**Picking one crystal from single layers by its electron affinity**

This search goes through 16 single layers, one at a time, until one shows an electron affinity of 2.45 eV within 0.10 eV. Method: rVV10 in Quantum ESPRESSO 7.5.

Earlier calculations give the band gap of every candidate:

```
candidate  band gap (eV)
GeBi2Te4             1.0
Sb2S3                0.8
InS                  1.6
WSe2                 1.5
CdCl2                3.7
YSiTe3               0.9
SnPbO2               2.3
SnSb2Te4             0.6
GeSnBi4S8            0.7
Sc2TeSe2             1.0
SnO                  2.5
Ge2SeS               1.4
AlN                  2.7
Bi2S3                1.1
MoSe2                1.4
MgCl2                5.9
```

For single layers, earlier calculations found a smaller electron affinity mostly where the band gap is larger. The next candidate is picked on that basis.

A first calculation for SnO gives 3.07 eV. The value lies above the target. A larger band gap is called for, and CdCl2, at 3.7 eV, gives 4.40 eV. CdCl2 breaks the rule of thumb: its result lies further from the target. The band gap does not settle everything, and the search continues. Since the value is too high, MgCl2 is tried next for its larger band gap of 5.9 eV. It gives 2.48 eV. The search ends here, with this crystal as the answer.